Finding the share of Ti replaced by Hf that gives TiO2 (P4_2/mnm) the wanted lattice parameter c

At which share of Ti replaced by Hf does the lattice parameter c of TiO2 (P4_2/mnm) reach 2.94 Å, within 0.01 Å? We answer this with PBEsol calculations in ABINIT 10.8.3. The workflow accepts only 0, 25, 50, 75 and 100 % as settings, so the answer has to come from this list.

Starting at 100 %, we obtain 3.20 Å. Our first run sits at an extreme setting, and its value comes out too high. Only settings on one side remain, so we try 50 % next, which gives 3.07 Å. The linear estimate from the last two runs points to about 0 %, so we run the nearest setting, 0 %, and get 2.94 Å. This meets the target of 2.94 Å within the tolerance, which ends the search after three runs.